# Hunting through crystals of space group P3m1 for a target volume per atom

Which of 11 crystals of space group P3m1 has a volume per atom of 12.7 Å³, within 0.3 Å³? I calculated the volume per atom with PBE+D3(BJ) in GPAW, one candidate at a time. For every candidate, the mean atomic mass is already known:

| candidate | mean atomic mass (u) |
|---|---|
| Mo2Se3S | 76.81 |
| Sn4TeSe4S3 | 84.54 |
| Nb4Se7S | 79.71 |
| VAsH | 42.29 |
| HfTi4Se5S5 | 61.67 |
| HfW2S6 | 82.06 |
| VSn2Te3Se3 | 100.90 |
| Hf5Te3Se7 | 121.87 |
| NbVSe2S2 | 60.99 |
| TiSn2Te3Se3 | 100.56 |
| Re2Sn2SeS7 | 76.10 |

For crystals of space group P3m1, earlier results show a clear tendency: a higher mean atomic mass mostly comes with a larger volume per atom. I let this guide the choice.

The first candidate is HfW2S6, and its volume per atom comes out as 18.4 Å³.

The value is too high, so the next candidate has a lower mean atomic mass: HfTi4Se5S5, at 61.67 u, giving 19.9 Å³.

The rule of thumb failed for HfTi4Se5S5, whose result moved away from the target. So the mean atomic mass is only part of the picture, and I continued. Since the value is too high, I chose VAsH, with a mean atomic mass of 42.29 u, which is lower. The result is 12.6 Å³.

With this, the search is over: this crystal is the one I was after.